Our target is a volume per atom of 14.02 Å³ for In2CO (R-3m), with a tolerance of 0.01 Å³. The quantity to vary is the strain along [0001] under uniaxial stress. Calculations are done with PBE in VASP. The allowed settings are -2.4, -1.6, -0.8 and 0 %, and no others.

A first calculation at -1.6 % yields 13.89 Å³. Physics helps here: stretching a crystal usually gives it more volume. The current value is too low. So we move to 0 %. Its result is 14.02 Å³. This is within the tolerance. The search ends here.